Search of crystals of space group Amm2 that contain chlorine for a set value of density

Calculations with PBEsol in Quantum ESPRESSO 7.5 are used to find, among 10 crystals of space group Amm2 that contain chlorine, one whose density is 1.952 g/cm³ within 0.200 g/cm³. Candidates are taken one at a time. Known values of mean atomic mass for the candidates are as follows.

```json
[
  {"candidate": "Au2BrCl", "mean atomic mass (u)": 127.32},
  {"candidate": "K5PS4Cl2", "mean atomic mass (u)": 35.47},
  {"candidate": "Ag5PS4Cl2", "mean atomic mass (u)": 64.12},
  {"candidate": "Li5PS4Cl2", "mean atomic mass (u)": 22.07},
  {"candidate": "Ag2Bi2TeSCl4", "mean atomic mass (u)": 93.52},
  {"candidate": "In2BrCl", "mean atomic mass (u)": 86.25},
  {"candidate": "CsPbCl3", "mean atomic mass (u)": 89.29},
  {"candidate": "Li2BrCl", "mean atomic mass (u)": 32.31},
  {"candidate": "Cu2BrCl", "mean atomic mass (u)": 60.61},
  {"candidate": "SnH5CN2Cl3", "mean atomic mass (u)": 22.51}
]
```

Earlier results for crystals of space group Amm2 that contain chlorine show that those with a higher mean atomic mass mostly have a higher density. This trend, which holds for crystals of space group Amm2 that contain chlorine, guides the choice of candidates.

For Ag5PS4Cl2, the first candidate, the density comes out at 5.190 g/cm³. This is too high, so the next candidate has a lower mean atomic mass: Li5PS4Cl2, with 22.07 u. It gives 2.029 g/cm³. This is the crystal sought, as its value is close enough to 1.952 g/cm³.